11 crystals that contain aluminium are candidates. Target basal-plane lattice thermal conductivity at 300 K: 138.73 W/(m K), within 5.00 W/(m K). Each is calculated in turn with PBEsol in VASP. The transverse speed of sound of each candidate is known from earlier calculations.

```
candidate   structure  transverse speed of sound (km/s)
Al3B2As3P2        R3m                               3.9
AlGa2N3         I-4m2                               4.6
Al2CdS4           I-4                               2.7
AlInAs2         P-4m2                               2.6
AlBSbAs           R3m                               3.4
ZnAl2Se4          I-4                               2.4
ScAl5N6          P3m1                               5.1
Al2InSbP2       I-4m2                               3.0
Al2InN3          P3m1                               4.2
AlIn3P4          P3m1                               2.8
GaAl3N4         P-4m2                               5.4
```

Among crystals that contain aluminium, a higher transverse speed of sound has mostly gone with a higher basal-plane lattice thermal conductivity at 300 K in earlier results. The choice follows this. First candidate: Al2InSbP2, basal-plane lattice thermal conductivity at 300 K 27.69 W/(m K). The result is too low, so ScAl5N6 follows, its transverse speed of sound higher at 5.1 km/s. Result 130.60 W/(m K). The last two results, joined by a straight line, reach the target at a transverse speed of sound of approximately 5.3 km/s. The next candidate is therefore GaAl3N4 (5.4 km/s), giving 139.12 W/(m K). This crystal meets the target of 138.73 W/(m K) within tolerance. Search ends.